The volume per atom of NaMnBi (P4/nmm) is to reach 27.6 Å³, within 0.1 Å³, by choice of the biaxial strain in the (110) plane. Runs use PET-OMat-S in UPET 0.3.1. Calculations can be run at -1.5, -0.75, 0, +0.75 and +1.5 % only.

The search starts at -0.75 %, with a result of 27.0 Å³.

So far the result is too low, and because stretching a crystal usually gives it more volume, the search moves to 0 %: 27.1 Å³.

Right direction, too short a step. The next run, at +0.75 %, gives 27.4 Å³.

By a straight line through the last two runs, the target lies near +1.25 %. At +1.5 %, the nearest available setting, the result is 27.6 Å³.

This is within the tolerance. The search is complete after four runs.